Exercise: adjusting the strain along [0001] under uniaxial stress to set the volume per atom of GaAlN2 (P3m1)

The task is to find the strain along [0001] under uniaxial stress at which GaAlN2 (P3m1) has a volume per atom of 11.05 Å³, within 0.01 Å³. The calculations are carried out with PBEsol in VASP 6.6.1. The set of available settings is limited to -1, 0, +1 and +2 %.

Starting at 0 %, we obtain 10.91 Å³.

At this stage the value is too low. We know that stretching a crystal usually gives it more volume, so we move to +1 % and obtain 10.98 Å³.

A straight line through the last two runs reaches the target at about +2.0 %. The nearest available setting is +2 %, which gives 11.05 Å³.

The target of 11.05 Å³ is met within the tolerance, and the search ends here.